This search runs through 14 crystals that contain samarium one at a time, calculating the maximum atomic spin moment with PBEsol in VASP 6.6.1, until one gives 5.257 μB within 0.020 μB. From earlier calculations, the volume per atom is known for each candidate. The values are:

| candidate | structure | volume per atom (Å³) |
|---|---|---|
| SmYAu2Bi4 | P4mm | 25.63 |
| SmS | rock salt | 23.01 |
| KSmO2 | P6_3/mmc | 19.59 |
| LaSm | R-3m | 33.34 |
| SmB3O6 | C2/c | 10.18 |
| SmScIr4 | F-43m | 17.15 |
| SmInRh2Bi | I4mm | 22.26 |
| SmAl3Co2 | P6/mmm | 15.78 |
| SmIn2FeNi | I-4m2 | 20.35 |
| LaSm | CsCl type | 33.78 |
| SmPTe | P4/nmm | 23.66 |
| SmAsO4 | I4_1/a | 12.22 |
| SmSbTe | P4/nmm | 28.32 |
| SmIn5Rh | P4/mmm | 22.75 |

The search is guided by earlier results for crystals that contain samarium, in which a larger volume per atom mostly came with a larger maximum atomic spin moment. First, SmYAu2Bi4 is calculated. Result: 5.429 μB. This is too high, so the next candidate has a smaller volume per atom: SmIn2FeNi, with 20.35 Å³. It gives 5.410 μB. The result exceeds the target. Next comes SmScIr4, whose volume per atom is smaller at 17.15 Å³. Result: 5.266 μB. This crystal is the one sought, and the search stops after three runs.